Effect of share of Sn replaced by Si on the band gap of K2SnO3 (Pnma), with a target value in view

I search for the share of Sn replaced by Si that brings the band gap of K2SnO3 (Pnma) to 4.66 eV ± 0.10 eV, calculating with LDA in SIESTA 5.4.2. I can run calculations only at the following settings: 0, 25, 50, 75 and 100 %.

I start at 50 % and obtain 2.86 eV.
That is too low, and one run does not show which way to go, so I try 0 %. It gives 2.25 eV.
The last step went the wrong way, so I try 75 %, on the other side. It gives 3.18 eV.
The value moved the right way but stopped short, so I try 100 %, further along. It gives 4.62 eV.
100 % gives 4.62 eV, which is close enough to 4.66 eV. That completes the search in four runs.